### Finding the share of Tl replaced by Zn that gives YTl (CsCl type) a chosen lattice parameter c

At what share of Tl replaced by Zn does the lattice parameter c of YTl (CsCl type) reach 6.20 Å, within 0.02 Å? We answer this with calculations using LDA in ABINIT 10.8.3. Only the following settings are available for runs: 0, 33.3, 66.7 and 100 %.

Starting at 100 %, we find 6.02 Å. An initial calculation at the limit of the range gave a value below the target. Only settings in one direction are therefore left, and 33.3 % follows with 6.31 Å. A straight line through the last two runs reaches the target at about 59 %. The nearest available setting is 66.7 %, which gives 6.20 Å. Since this is within the tolerance, the search is finished after three runs.